We search 12 films that contain phosphorus for an electron affinity of 4.37 eV, within 0.05 eV, and calculate the electron affinity for one candidate at a time with HSE06 in VASP. The calculations use crystal structures that we relax beforehand with r2SCAN.

Each candidate's band gap is known from earlier calculations. The values are as follows.

```
candidate           crystal structure    film  band gap (eV)
In3SbAsP(010)                      Cm   4.4 Å          2.201
AlGa3InP5(11-20)                  R3m   3.9 Å          2.708
Al2In3As3P2(11-20)                R3m   4.1 Å          2.531
BaCdPF(100)                    P4/nmm   6.6 Å          1.471
Al2In2P3N(11-20)                 P3m1   9.6 Å          1.565
In3As2P(100)                     Imm2   8.5 Å          1.667
Al3GaIn2As3P3(010)                 Cm   6.1 Å          1.191
B3AsP2(11-20)                    P3m1   8.1 Å          1.307
In3P2N(11-20)                    P3m1   5.9 Å          1.349
AlP(110)                  zinc blende  13.5 Å          1.800
AlInP2(100)                    Pmn2_1   4.0 Å          2.862
AlGeP(11-20)                     P3m1   7.8 Å          1.070
```

Among films that contain phosphorus, a larger band gap mostly goes with a smaller electron affinity, according to earlier results. This guides which candidate I pick next.

For the first candidate, AlGa3InP5(11-20), we obtain 3.43 eV. Because the result is too low, we move to a smaller band gap and choose AlP(110) (1.800 eV). Its result is 4.38 eV. This matches 4.37 eV within the tolerance, so the search ends here after two runs.